The aim is to find the strain along [1-100] under uniaxial stress at which the volume per atom of Ge5Sn3 (P3m1) reaches 28.22 Å³, to within 0.02 Å³. This is determined from calculations with PBE in GPAW. Results can only be obtained for -1, 0, +1 and +2 %.

Starting at 0 %, the result is 28.38 Å³.
At this stage the result is too high. It is known that stretching a crystal usually gives it more volume, so the search moved to −1 %, which gave 28.22 Å³.
This meets the target within the tolerance, so the search is complete after two runs.